### Selecting from crystals that contain yttrium by volume per atom

This section identifies which of 10 crystals that contain yttrium has a volume per atom of 16.68 Å³, within 0.60 Å³. We calculated candidates one by one with PBEsol in VASP. Below, the candidates are listed with their known mean atomic mass.

| candidate | mean atomic mass (u) |
|---|---|
| YPd2B2C (I4/mmm) | 56 |
| YVO3 (P6_3/mmc) | 38 |
| Y2Tl2Te3S (Cm) | 125 |
| YPt2Si2 (I4/mmm) | 107 |
| YAlO3 (Pnma) | 33 |
| YSc2Al2N5 (R-3m) | 30 |
| YSc2In2N5 (I4mm) | 48 |
| Lu2YB6 (R-3m) | 56 |
| Y2Re4GeSnC2 (Amm2) | 114 |
| GdYPt2Pb2 (R3m) | 175 |

Earlier results for crystals that contain yttrium show that those with a higher mean atomic mass mostly have a larger volume per atom. We used this to guide the choice. We began with YVO3, which gives 12.23 Å³. To raise the result, we chose YPd2B2C, whose mean atomic mass is higher (56 u). This gives 12.39 Å³. The value is too low. The next candidate, Y2Re4GeSnC2, has a higher mean atomic mass of 114 u and gives 16.71 Å³. This crystal meets the target of 16.68 Å³, and the search ends.